HSE06+D3 calculations in VASP, one candidate at a time, are used to find which of 13 crystals that contain bismuth reaches a volume per atom of 26.9 Å³ within 0.3 Å³. The table gives the known mean atomic mass of every candidate.

| candidate | structure | mean atomic mass (u) |
|---|---|---|
| InBi3S6 | R3m | 93.4 |
| Bi6Te3SeS5 | Cm | 125.1 |
| Bi4Te3SeS2 | Cm | 136.2 |
| BiSb3Te4Se2 | Pm | 124.3 |
| BiSbS4 | P-1 | 76.5 |
| Bi2TeSeS | C2/m | 131.3 |
| Bi4Sb2Te3Se4S2 | P-1 | 122.8 |
| BiSb5Te3Se4S2 | P1 | 105.4 |
| Ga2Bi2Te3S3 | Pm | 103.6 |
| Bi2TeSe2 | R-3m | 140.7 |
| BiSbS4 | P1 | 76.5 |
| Bi6Te3Se4S2 | C2/m | 134.4 |
| Bi4TeSe3S2 | Cm | 126.5 |

The choice is guided by earlier results for crystals that contain bismuth: those with a higher mean atomic mass mostly have a larger volume per atom.

First, Bi4Sb2Te3Se4S2 is calculated: 29.8 Å³. Too high. A lower mean atomic mass is needed, so InBi3S6 (mean atomic mass 93.4 u) is calculated, giving 25.4 Å³. The linear estimate is a mean atomic mass of about 103.4 u. Ga2Bi2Te3S3, whose mean atomic mass is 103.6 u, comes nearest and gives 26.9 Å³. The search stops here: this is the crystal sought.